We looked for the strain along [010] under uniaxial stress that brings the mean nearest-neighbour distance of ZrTiPb2O6 (Amm2) to 2.0319 Å (tolerance 0.0008 Å), calculating with PBE in VASP. We can carry out calculations at -2, -1, 0, +1 and +2 %, and at no other settings.

We started at +2 %, which gives 2.0480 Å. Because stretching a crystal usually moves its atoms apart, a result that is too high calls for a move towards 0 %. That run gives 2.0387 Å. From the last two runs, a linear estimate gives roughly -1.5 %. The run at -1 %, the closest available, yields 2.0349 Å. The last two points, joined by a straight line, meet the target at about -1.8 %. We used -2 %, the nearest setting, which gives 2.0318 Å. This is close enough to 2.0319 Å, and the search ends after four runs.